Using GPAW 26.7.0 with PBE+D3(BJ), we search for the strain along [11-20] under uniaxial stress that gives W2MoSnS8 (P3m1) a volume per atom of 18.276 Å³, accepting any result within 0.020 Å³ of this value. Runs are available at -3, -2, -1 and 0 % and at no other setting.

The search opens with a run at 0 %, which gives 18.383 Å³.

As the current result is too high and stretching a crystal usually gives it more volume, the search continues on the side this indicates, with -1 %. That run gives 18.277 Å³.

This lies within the tolerance around the target of 18.276 Å³, so the search ends here after two runs.